Searching crystals that contain cadmium for a given formation energy

Question: which of 11 crystals that contain cadmium has a formation energy of -0.60 eV/atom, within 0.02 eV/atom? We calculate the formation energy with r2SCAN in GPAW, one candidate at a time. Known beforehand, the mean atomic mass of the candidates:

| candidate | structure | mean atomic mass (u) |
|---|---|---|
| Cd2HgTe2S | Imm2 | 118.78 |
| CaCd2Sb2 | P-3m1 | 101.68 |
| Cd3PtTeSe3 | P4/mmm | 112.10 |
| Cd2TeS | Cm | 96.12 |
| ZnCd2HgS4 | Pm | 77.38 |
| Cd7Sb | P4/mmm | 113.58 |
| Mg2Cd2HgTeSe4 | C2 | 91.75 |
| Li2CdPb | F-43m | 83.37 |
| MgHfCdGeO6 | R3 | 48.38 |
| Zn2CdHgTe4 | Cm | 119.27 |
| Cd10Te8SeS | Pm | 112.80 |

Among crystals that contain cadmium, a higher mean atomic mass has mostly gone with a higher formation energy in earlier results, so the search uses that. The first run, for Cd2HgTe2S, gives -0.47 eV/atom. Too high, so we go to a lower mean atomic mass: Cd7Sb (113.58 u), which gives 0.07 eV/atom. The rule of thumb fails for Cd7Sb: its result moves away from the target. The mean atomic mass is not the whole story, and we keep going. Since that is too high, we pick a crystal with a lower mean atomic mass, namely Mg2Cd2HgTeSe4 at 91.75 u. It gives -0.88 eV/atom. Linear estimate from the last two results: a mean atomic mass of about 98.18 u. The closest remaining candidate is Cd2TeS (96.12 u). Result: -0.65 eV/atom. On a straight line through the last two points, the target needs a mean atomic mass of roughly 97.07 u. Nearest among those left: CaCd2Sb2, at 101.68 u. It gives -0.59 eV/atom. That matches the target of -0.60 eV/atom, so this crystal is the one, found after five runs.